The task is to find the pressure at which Hf2Sn2TeS7 (Cm) has a lattice parameter a of 12.46 Å, to within 0.02 Å. The calculations use r2SCAN in VASP. The data set covers the settings 0, 2, 4 and 6 GPa and no others.

A first calculation at 0 GPa yields 12.86 Å.

The value so far is too high. Since pressure usually shortens the lattice parameters, the next setting to try is 2 GPa, which gives 12.71 Å.

Drawing a straight line through the last two points gives about 5.3 GPa for the target. The nearest setting we can use is 6 GPa. It gives 12.46 Å.

This meets the target within the tolerance, and the search stops after three runs.